Selection by Grüneisen parameter among crystals that contain antimony

The task is to find which of 13 crystals that contain antimony has a Grüneisen parameter of 1.3, within 0.1. The Grüneisen parameter is calculated for one candidate at a time with PBEsol in VASP.

From previous calculations, the following values of the formation energy are known for the candidates.

```
candidate       structure  formation energy (eV/atom)
BaAgSb           P6_3/mmc                       -0.80
TaRuSb       half-Heusler                       -0.36
Ga3SbAs2            I-4m2                       -0.21
GaBSb2              P-4m2                        0.27
Mg4AgPd3Sb4         P-43m                       -0.54
Li2CuSb             F-43m                       -0.44
AlInSbAs             P3m1                       -0.17
Lu3YPt4Sb4          P-43m                       -1.19
CaSb2O6             P-31m                       -2.01
MgNi2Sb           Heusler                       -0.27
Nb4FeRu3Sb4         P-43m                       -0.40
In3SbAsP               Cm                       -0.14
B3Sb2As              Imm2                        0.27
```

Previous results for crystals that contain antimony point to an opposing tendency, namely that a higher formation energy mostly accompanies a smaller Grüneisen parameter. This informs the choice.

First, In3SbAsP was calculated, giving 0.5. The value lies below the target. The next calculation was for BaAgSb, which has a lower formation energy (-0.80 eV/atom), and the result was 1.3. This identifies the crystal in question, and no further candidates were examined.